We determine, with r2SCAN+D3(BJ) calculations in the unnamed code, the pressure that brings the lattice parameter c of H2C5S2BrN2 (P2_1/c) to 9.815 Å within 0.060 Å. Calculations are available only at 0, 1, 2, 3 and 4 GPa.

At 0 GPa, the first run yields 11.035 Å. It is known that pressure usually shortens the lattice parameters. With the value so far too high, the search moves to 1 GPa, which yields 10.567 Å. A linear estimate from the last two runs places the target near 2.6 GPa. The closest setting that can be run is 3 GPa, and it gives 10.043 Å. A straight line through the two latest runs meets the target at roughly 3.9 GPa. The next run is therefore at 4 GPa, the nearest available setting, giving 9.839 Å. The target value 9.815 Å is reached within the tolerance, which ends the search.